Adjusting the biaxial strain in the (0001) plane to reach a target band gap in Cd4Te3Se (P3m1)

The task is to find the biaxial strain in the (0001) plane at which Cd4Te3Se (P3m1) has a band gap of 0.271 eV, within 0.004 eV. For this, calculations are made with PBE+D3(BJ) in PySCF. The crystal structures used here had been relaxed beforehand with a different method, PBE. Runs are restricted to a fixed set of settings, namely -2, -1, 0, +1 and +2 %.

The search is started at 0 %, where 0.320 eV is obtained. So far the value is too high. One run is not enough to show which way to go, so the calculation is repeated at +2 %, giving 0.353 eV. A straight line through the last two runs reaches the target at about -3.0 %. The nearest setting available is -2 %, where 0.270 eV is obtained. The target is reached at -2 % with 0.270 eV, and no further runs are needed.

A complete list of the runs, in the order in which they were made, is given below.

```
strain (%)  band gap (eV)
0                   0.320
2                   0.353
-2                  0.270
```